Among 12 crystals of space group I-4m2, which one comes to a formation energy of -1.029 eV/atom, within 0.100 eV/atom? To find out, HSE06 calculations are run in the unnamed plane-wave code, one crystal at a time. The table below collects the volume per atom for every candidate, as found in earlier calculations.

| candidate | volume per atom (Å³) |
|---|---|
| Zn3Be2SeS4 | 18.17 |
| LuScTa2O8 | 13.61 |
| Al2CuAsTe2 | 25.96 |
| Zn3Cd2SeS4 | 22.64 |
| Ti4CN2 | 10.82 |
| ZnCd4Te4Se | 32.72 |
| Mg2Zn2HgSe5 | 25.63 |
| BaMgAl3 | 25.05 |
| BaMgGa3 | 23.90 |
| Cd3Hg2SeS4 | 26.35 |
| Hf2SiGeO8 | 11.21 |
| BaMgIn3 | 29.60 |

The choice is guided by a trend seen earlier for crystals of space group I-4m2. Those with a larger volume per atom mostly show a higher formation energy.

1. First calculated: Al2CuAsTe2, giving -0.533 eV/atom.
2. Above the target. Next is Zn3Cd2SeS4, with a volume per atom of 22.64 Å³, which is smaller. The calculation gives -0.868 eV/atom.
3. Since the value lies above the target, we take Zn3Be2SeS4, whose volume per atom is smaller at 18.17 Å³. Its result is -0.986 eV/atom.

This crystal is the one that was looked for, so the search stops here.